Among 8 crystals that contain mercury, we seek one whose transverse speed of sound is 1.487 km/s, to within 0.009 km/s. Runs in the unnamed code with r2SCAN+D3(BJ) give the transverse speed of sound candidate by candidate. Earlier calculations supply the mean nearest-neighbour distances listed here for all candidates.

```
candidate             mean nearest-neighbour distance (Å)
Zn3Hg3TeSe3S2 (P31m)                               2.4652
Hg3Sb2S2Cl8 (C2/m)                                 2.5052
Zn3Hg3Te2Se3S (P31m)                               2.4919
Hg3BiSbS2Cl8 (Cm)                                  2.5355
ZnHgSeS (R3m)                                      2.4395
ZnHgTeSe (R3m)                                     2.5417
Zn2Hg2TeSe2S (R3m)                                 2.4913
Mg4Hg2Te3Se3 (P3m1)                                2.6462
```

Among crystals that contain mercury, earlier results show that a larger mean nearest-neighbour distance mostly goes with a lower transverse speed of sound. This guides the choice.

The search begins with Hg3BiSbS2Cl8, whose transverse speed of sound is 1.457 km/s. That is too low, so the next candidate has a smaller mean nearest-neighbour distance: Hg3Sb2S2Cl8, at 2.5052 Å. It gives 1.487 km/s. That is within the tolerance, so this crystal is the one sought. The search stops here.